We searched among 11 crystals that contain aluminium for one with an effective electron mass of 0.130 mₑ, within 0.010 mₑ, calculating the effective electron mass of one candidate at a time with r2SCAN in VASP.

The table below lists the band gap of each candidate, taken from earlier calculations.

| candidate | structure | band gap (eV) |
|---|---|---|
| AlGaIn4N6 | P3 | 0.8 |
| YAlIn2N4 | Pmm2 | 0.7 |
| Al8In2SbAs4P5 | Cm | 1.1 |
| Al5GaIn2As8 | Imm2 | 1.1 |
| ScAl2Ga3N6 | Cm | 3.2 |
| NaMgAlO3 | C2/c | 3.4 |
| AlGaAg2Te4 | Pc | 1.0 |
| Sc2AlGaS6 | Cm | 1.0 |
| ScAlIn2N4 | R-3m | 2.2 |
| AlGaInAs3 | Imm2 | 1.0 |
| Al2In4B2SbAs7 | Amm2 | 0.5 |

The choice was guided by earlier results for crystals that contain aluminium: among them, a larger band gap mostly came with a larger effective electron mass.

1. We began with NaMgAlO3 and obtained 0.374 mₑ.
2. The last value exceeded the target, so Al8In2SbAs4P5, with its smaller band gap of 1.1 eV, was calculated next, giving 0.342 mₑ.
3. Since the last result was too high, a candidate with a smaller band gap was taken. For Al2In4B2SbAs7 (0.5 eV), 0.066 mₑ was obtained.
4. Treating the last two results as lying on a straight line suggested a band gap of about 0.6 eV, so YAlIn2N4, with 0.7 eV, was calculated next, yielding 0.126 mₑ.

With the value inside the tolerance around the target of 0.130 mₑ, this crystal was the answer, found after four runs.